## Searching among crystals of four elements for a target transverse speed of sound

The aim is to find which of 14 crystals of four elements has a transverse speed of sound of 2.09 km/s, within 0.10 km/s. The transverse speed of sound is calculated for one candidate at a time with r2SCAN in VASP.

The table below lists the volume per atom of every candidate, taken from earlier calculations.

```
candidate            volume per atom (Å³)
Sr2HfGeO6 (Fm-3m)                  12.291
LuBi2ClO4 (P4/mmm)                 16.478
In3SbAsP (Imm2)                    29.648
Mg2Al3GaO8 (R-3m)                   9.662
KMgBiH6 (P3m1)                     16.080
SrAlSnH (P3m1)                     22.409
ZrTaCN (P4/mmm)                    11.689
Hf2SiGeO8 (I-4m2)                  11.109
MgCdHgSe3 (P3m1)                   28.225
In3AuSb2Te2 (P-4m2)                34.326
Sn3PbSeS3 (P4/mmm)                 25.791
Al2InBiAs2 (P3m1)                  27.468
In4BiSbP2 (Pmm2)                   30.912
Sr6Si2SO (C2/m)                    29.702
```

For crystals of four elements, earlier results show that a larger volume per atom mostly goes with a lower transverse speed of sound, and the choice of candidates followed this trend.

For the first candidate, In3AuSb2Te2, the result is 1.72 km/s. The result is below the target, so we choose a crystal with a smaller volume per atom, namely Sr6Si2SO (29.702 Å³). It gives 2.34 km/s. From a straight line through the last two results, the target should lie at a volume per atom of about 31.567 Å³. In4BiSbP2, at 30.912 Å³, is the nearest of those left and gives 2.06 km/s. This crystal meets the target within the tolerance, which ended the search after three runs.